Our target is an ionisation energy of 5.240 eV, with a tolerance of 0.080 eV. The candidates are 14 films with (110) faces. We compute their ionisation energies one by one with HSE03 in VASP. The crystal structures were relaxed beforehand with r2SCAN.

Earlier calculations give the band gap of each candidate. The table below lists these values.

```
candidate      crystal structure    film  band gap (eV)
Ga3AsN2(110)              Cmc2_1  10.3 Å          1.899
GaCuTe2(110)               I-42d   4.2 Å          1.907
ZrCoBi(110)         half-Heusler   4.4 Å          0.556
ZnSnSb2(110)               I-42d   8.9 Å          0.443
TlPbI3(110)                 Cmcm  13.1 Å          2.884
ZrSnS4(110)                 Imma   5.1 Å          2.017
AlP(110)             zinc blende  17.4 Å          1.704
Sn4PbSe5(110)             I4/mmm   6.0 Å          1.143
BSb(110)             zinc blende   3.7 Å          1.333
InSb(110)            zinc blende   4.6 Å          1.507
ZnO(110)               rock salt   9.1 Å          1.299
CuInS2(110)                I-42d   3.9 Å          2.250
Si2GeC(110)                I-42d   3.5 Å          1.119
BAs(110)             zinc blende  11.8 Å          0.726
```

Earlier results for films with (110) faces show a trend. Those with a larger band gap mostly have a higher ionisation energy. We use this to guide the choice.

1. First we take AlP(110). Its ionisation energy is 6.059 eV.
2. Too high. Next comes Si2GeC(110), with a smaller band gap of 1.119 eV. It yields 5.215 eV.

This is within the tolerance. So this crystal is the one we were looking for.